**Screening crystals of the CsCl type for a target lattice parameter a**

Task: find which of 12 crystals of the CsCl type has a lattice parameter a of 2.82 Å, within 0.03 Å. Lattice parameter a calculated one candidate at a time with SevenNet-0 in SevenNet.

Table of candidates with mean atomic mass, known in advance:

| candidate | mean atomic mass (u) |
|---|---|
| CrFe | 53.92 |
| AuIr | 194.59 |
| BaCa | 88.70 |
| TiFe | 51.86 |
| MgPd | 65.36 |
| NaAg | 65.43 |
| MnRh | 78.92 |
| MgRh | 63.61 |
| CoCu | 61.24 |
| TiMo | 71.91 |
| CoPd | 82.68 |
| PdRu | 103.75 |

For crystals of the CsCl type, earlier results give a trend: where the mean atomic mass is higher, the lattice parameter a is mostly larger. The choice of candidates follows this.

Start with MnRh: 3.04 Å.

Above target, so lower mean atomic mass next: CoCu, mean atomic mass 61.24 u, gives 2.84 Å.

Accepted as the crystal looked for. Total: two runs.